Finding the strain along [010] under uniaxial stress that gives SiGeN2O (P2_1) a chosen volume per atom

Calculations with PET-OMAD-S in UPET are used to find the strain along [010] under uniaxial stress at which the volume per atom of SiGeN2O (P2_1) comes to 12.705 Å³, within 0.020 Å³. Calculations can be run only at the settings -2, -1, 0, +1 and +2 %, so the answer has to be taken from among these values.

A first run is made at -1 %. It gives 12.793 Å³.

Here the value is too high, and stretching a crystal usually gives it more volume. This points to -2 % as the next setting, which yields 12.701 Å³. Since this falls within the tolerance, the search is complete after two runs.